The share of Ge replaced by Si at which the mean nearest-neighbour distance of Ge3Sn (P3m1) reaches 2.435 Å, within 0.002 Å, is sought. It is determined by calculations with MACE-MPA-0 in MACE. No settings other than 0, 11.1, 55.6, 88.9 and 100 % are available for runs.

The initial run is carried out at 55.6 % and gives 2.478 Å. As the result is too high and a single run does not indicate the direction, a second calculation is performed at 11.1 %, yielding 2.521 Å. Since the last step increased the distance to the target, the search is turned to 88.9 %, where 2.440 Å is obtained. The direction is correct, but a larger step is needed. At 100 %, a value of 2.436 Å is found. The result agrees with the target, 2.435 Å, to within the tolerance. The search is therefore stopped.